The density of states near the Fermi level of ZrSi2 (Cmcm) as a function of thickness of a film with (001) faces, and where it hits the target

We look for the thickness of a film with (001) faces that brings the density of states near the Fermi level of ZrSi2 (Cmcm) to 0.58 states/eV per atom, within 0.01 states/eV per atom, calculating each setting with LDA in VASP. The geometries were taken from an earlier relaxation with PBE. The settings available for the runs are 3.7, 5.5, 7.4 and 9.2 Å, and no others.

The first run, at 9.2 Å, gives 0.38 states/eV per atom. The value from the first run, made at the extreme setting, is too low. With only one direction left, we take 7.4 Å next. The result is 0.41 states/eV per atom. The last step went the right way but not far enough, so we go further, to 3.7 Å. It gives 0.58 states/eV per atom. This meets the target of 0.58 states/eV per atom within the tolerance. The search is complete.